### Controlling the band gap of SiGeS4 (I-4) with the strain along [001] under uniaxial stress

The task is to find the strain along [001] under uniaxial stress that gives SiGeS4 (I-4) a band gap of 3.215 eV within 0.005 eV. Each run is an mBJ calculation in VASP 6.6.1. All geometries come from an earlier relaxation with PBE. Only -1.5, 0, +1.5 and +3 % are available as settings for the runs.

The first run, at 0 %, gives 3.185 eV.

This falls short of the target. A second run at −1.5 % is needed to see which way to move, and it gives 3.215 eV. That is within the tolerance, so the search stops here.